Debye temperature across crystals of space group C2/m: locating a match

Task: among 15 crystals of space group C2/m, find one with a Debye temperature of 364.82 K, within 20.00 K. The Debye temperature is calculated one candidate at a time with SevenNet-l3i5 in SevenNet 0.13.0.

The mean atomic mass is already known for every candidate:

```
candidate     mean atomic mass (u)
Y6ScGaN8                        48
Ti7NbN8                         34
Mg4ZrSiO8                       25
Ca2ZrTiO6                       32
Ca2SnTeO6                       42
CuAu3Sn4                       141
LaYSi2O7                        36
Cu5AuSn6                       102
Mg2Si2GeO8                      23
Na8NbGaO8                       26
Ba2SrCdFe2O6                    57
YGa3Cu4O8                       43
NaCuO2                          30
Sr2BiSbO6                       60
AlGa3Cu4O8                      39
```

For crystals of space group C2/m, a higher mean atomic mass has mostly come with a lower Debye temperature in earlier results, and the choice uses this. A first run on LaYSi2O7 returns a Debye temperature of 417.71 K. Above target, so Y6ScGaN8 is chosen for its higher mean atomic mass of 48 u. It yields 554.98 K. The result for Y6ScGaN8 moved away from the target, against the rule of thumb. Mean atomic mass is not all that counts. To bring the value down, the next candidate has a higher mean atomic mass: Cu5AuSn6 (102 u). It returns 179.29 K. The last result is below the target, so the search moves to a lower mean atomic mass. Sr2BiSbO6, with 60 u, gives 340.74 K. A straight line through the last two results puts the target at a mean atomic mass of about 54 u. Closest among those left is Ba2SrCdFe2O6 (57 u), which gives 363.06 K. That matches 364.82 K within the tolerance, so this is the crystal.